Band gap of Si (diamond) as a function of pressure

The aim is the pressure giving Si (diamond) a band gap of 0.29 eV, within 0.02 eV, found by LDA calculations in the unnamed code. Results are available solely for -2, -1, 0, 0.9, 2.1, 4.5, 9, 15, 22.5 and 30 GPa.

The first run, at 0 GPa, gives 0.45 eV. This is too high, and the direction is not yet known, so a second run is made at 15 GPa, giving 0.21 eV. By a straight line through the two latest runs, the target lies at about 10.00 GPa, so 9 GPa is next, giving 0.30 eV. This is within the tolerance of the target, and the search ends.